Among 12 crystals that contain copper, we look for a density of 11.11 g/cm³. Anything within 0.30 g/cm³ will do. The density comes from PBEsol calculations in GPAW, done for one candidate after another.

The table below lists the mean atomic mass of each candidate. These values are already known.

```
candidate	structure	mean atomic mass (u)
RbVCuN2	P-4m2	45.6
Al2CuAu	P-3m1	78.6
Cu3AuSn4	C2/m	107.8
Hf2CoCuSn2	P3m1	119.5
TaCu3Se2S2	Cmm2	74.2
CuAgPd2	Heusler	96.1
CuBiS2	Pnma	84.2
Cu3AsP	Pmm2	59.3
NaCuS	P4/nmm	39.5
Cu3Ge	Cu3Au type	65.8
CoCu2Pt	P4mm	95.3
Li4AlCu2Ag	R-3m	36.2
```

In earlier results for crystals that contain copper, mean atomic mass and density mostly rise together. So we pick candidates by their mean atomic mass.

We start with Cu3AsP. The result is 6.20 g/cm³. With the result below the target, the search moved to Cu3AuSn4, whose mean atomic mass is higher at 107.8 u, and obtained 9.24 g/cm³. Since the value is too low, a crystal with a higher mean atomic mass is chosen next. This is Hf2CoCuSn2, with 119.5 u, and it gives 11.13 g/cm³. This crystal meets the target, 11.11 g/cm³, and we stop after three runs.